The aim is to find the strain along [0001] under uniaxial stress at which Al4In3As4P3 (R3m) has a minimum direct gap of 1.316 eV, within 0.010 eV. Method: r2SCAN in the unnamed plane-wave code. The available settings are -1.6, -0.8, 0, +0.8 and +1.6 %, and no others can be run.

The first run, at 0 %, gives 1.394 eV.
The value is above the target. With one run the direction is unknown, so a second run follows at +1.6 %. It gives 1.231 eV.
The last two results, joined by a straight line, hit the target at about +0.77 %. A run at +0.8 %, the nearest setting, gives 1.316 eV.
That result is close enough to 1.316 eV. The search stops after three runs.